This memo reports a search among 11 crystals that contain tin for one with a band gap of 3.290 eV, to within 0.100 eV. Candidates are calculated one after another with WC using PySCF. Structures used here had been relaxed beforehand with r2SCAN.

For guidance, the table gives the already known mean atomic mass of every candidate.

```
candidate,structure,mean atomic mass (u)
AuSn4,Ccce,134.4
GeSnPb6,P-42m,179.3
SiSn,I2_12_12_1,73.4
ZrSnPb2O6,Amm2,72.0
HfSnO3,R3m,69.0
Si3SnO8,Cmmm,27.6
La5Sn3Cl,P6_3/mcm,120.7
SnS2,Fd-3m,60.9
PtSn,NiAs type,156.9
Nb3Sn,Pm-3n,99.4
BaAg2SnS4,I222,75.0
```

Guided by earlier results for crystals that contain tin, where a higher mean atomic mass mostly came with a smaller band gap, the search picks candidates accordingly.

A first calculation for PtSn returns 0.000 eV. Too low. Moving to a lower mean atomic mass, the next candidate is Si3SnO8 (27.6 u), which gives 3.349 eV. This is the crystal the search was looking for, so it ends here.